Out of 13 films with (100) faces, we want the one with a work function of 4.996 eV, give or take 0.080 eV. Each candidate gets its own PBEsol run in GPAW 26.7.0. Earlier calculations gave the mean nearest-neighbour distance for every candidate. The table lists them.

```
candidate,crystal structure,film,mean nearest-neighbour distance (Å)
VPt3(100),I4/mmm,5.8 Å,2.6696
NiSi(100),Pmmn,5.9 Å,2.2956
Y2Pd2Pb(100),P4/mbm,11.6 Å,2.8300
ZrVP(100),Pnma,9.8 Å,2.4817
LaAl2Pd2(100),P4/nmm,4.4 Å,2.5656
HfSi(100),Pnma,13.7 Å,2.5509
ScSi(100),Cmcm,7.9 Å,2.5571
GaNi2Sb(100),Pmn2_1,7.3 Å,2.4044
CoPtSiGe(100),Pmn2_1,5.2 Å,2.3033
MnAlGe(100),P4/nmm,7.7 Å,2.4775
Pt2SiGe(100),Pmn2_1,5.5 Å,2.4112
Ba5Mg3Ag2Ge5(100),–,"12 Å, Ag at the surface",2.9036
HfNi2Si2(100),I4/mmm,5.6 Å,2.3259
```

Earlier results for films with (100) faces show a pattern. Those with a larger mean nearest-neighbour distance mostly have a smaller work function. We use that to pick the next candidate.

1. For Ba5Mg3Ag2Ge5(100), the work function is 2.897 eV. That's our starting point.
2. That's below the target. We go for a smaller mean nearest-neighbour distance: GaNi2Sb(100), with 2.4044 Å. Result: 4.584 eV.
3. Too low. So next we want a smaller mean nearest-neighbour distance. That's CoPtSiGe(100), at 2.3033 Å. It gives 4.811 eV.
4. The value is too low, so we move to a smaller mean nearest-neighbour distance. We take NiSi(100) (2.2956 Å) and get 4.971 eV.

Good. This is the crystal we wanted.